**Lattice parameter b of Ti3VSi4 (Pm) as a function of pressure**

We look for the pressure that brings the lattice parameter b of Ti3VSi4 (Pm) to 3.64 Å. A deviation of 0.01 Å is allowed. The method is PET-OMat-S, in UPET 0.3.1. Runs are possible only at 0, 5, 10, 15 and 20 GPa.

First run: 20 GPa. Result: 3.53 Å. At this point the value is too low. The next setting follows from a known fact: pressure usually shortens the lattice parameters. So we take 15 GPa. This gives 3.55 Å. This moved toward the target, but not far enough. The next run is at 10 GPa. It gives 3.58 Å. Draw a straight line through the last two results. It meets the target near 0.0 GPa. So the next run is at 0 GPa, which gives 3.64 Å. That is close enough. The search took four runs.